### Tuning the mean nearest-neighbour distance of AlCuTe2 (P3m1) by biaxial strain in the (0001) plane

Calculations with PBEsol, performed in VASP 6.6.1, are used to determine the biaxial strain in the (0001) plane at which AlCuTe2 (P3m1) attains a mean nearest-neighbour distance of 2.532 Å, within 0.001 Å. The admissible settings for a run are limited to -3, -2, -1 and 0 %.

The first run, at 0 %, gives 2.551 Å. At this stage the result was too high. It is known that stretching a crystal usually moves its atoms apart. Accordingly, the search moved to −2 %, where the calculated value was 2.532 Å. This result lies within the tolerance, and the search ended.